We ask at which pressure the volume per atom of TaMo7 (C2/m) reaches 15.587 Å³, within 0.040 Å³, and answer with PET-OMAD-S calculations in UPET. Runs are available at 0, 4, 8 and 16 GPa and at no other setting.

We start at 8 GPa and obtain 15.114 Å³. It is known that pressure lowers the volume per atom. As the present result is too low, the search continues with 4 GPa and finds 15.339 Å³. From the last two runs, a linear estimate puts the target at about -0.4 GPa. The run at 0 GPa, the nearest available setting, returns 15.580 Å³. The result lies within the tolerance, which ends the search after three runs.